Selection of a crystal by surface energy among films that contain aluminium

Which of 14 films that contain aluminium has a surface energy of 0.724 J/m² within 0.040 J/m²? Candidates are calculated one after the other with EAM in LAMMPS 22 Jul 2025.

Values of mean nearest-neighbour distance for each candidate, from earlier calculations, are listed below.

| candidate | crystal structure | film | mean nearest-neighbour distance (Å) |
|---|---|---|---|
| MgAl(11-20) | R-3m | 9.2 Å | 2.88 |
| Al2Cu2Pt(001) | C2/m | 8.9 Å | 2.58 |
| TiAl2CoPt2(010) | Amm2 | 5.8 Å | 2.65 |
| Al7Ni(11-20) | P-6m2 | 4.2 Å | 2.69 |
| AlAu4(10-11) | R-3m | 7.7 Å | 2.75 |
| Al5Ag(100) | C2/m | 21.0 Å | 2.84 |
| TaAlCo2(110) | Heusler | 8.3 Å | 2.58 |
| Al5NiAg2(110) | Pmm2 | 9.3 Å | 2.73 |
| Al5Ni(100) | Cmmm | 5.9 Å | 2.62 |
| Al2CoNi(100) | I4/mmm | 10.1 Å | 2.44 |
| Al3Cu4(100) | C2/m | 4.2 Å | 2.54 |
| MgAl2(100) | Cmcm | 6.2 Å | 2.88 |
| TiAl2(100) | Cmmm | 7.9 Å | 2.80 |
| Al6Ag(11-20) | R-3 | 3.8 Å | 2.70 |

For films that contain aluminium, earlier results indicate that a larger mean nearest-neighbour distance mostly goes with a lower surface energy. The next candidate is chosen on this basis.

For TaAlCo2(110), the first candidate, the calculated surface energy is 1.637 J/m². Above target. Next is Al5Ag(100), with a larger mean nearest-neighbour distance (2.84 Å). Result: 0.980 J/m². Since the value is above the target, MgAl(11-20) is chosen next for its larger mean nearest-neighbour distance of 2.88 Å. It yields 0.704 J/m². The result matches the target, which identifies this crystal as the one sought and ends the search.